We want the biaxial strain in the (100) plane at which CoGeSnO4 (Pm) has a volume per atom of 16.3 Å³, to within 0.1 Å³. The runs use PBE in GPAW. The available settings are -3.6, -2.4, -1.2 and 0 %. There are no runs at any other setting.

We start at -1.2 %. That gives 16.7 Å³. The value so far is too high. Since stretching a crystal usually gives it more volume, the next setting to try is -3.6 %, on the side that this points to. It gives 16.0 Å³.

A linear estimate from the last two runs gives about -2.6 %. The closest available setting is -2.4 %, and it gives 16.3 Å³. This lies within the tolerance of the target, and the search is done.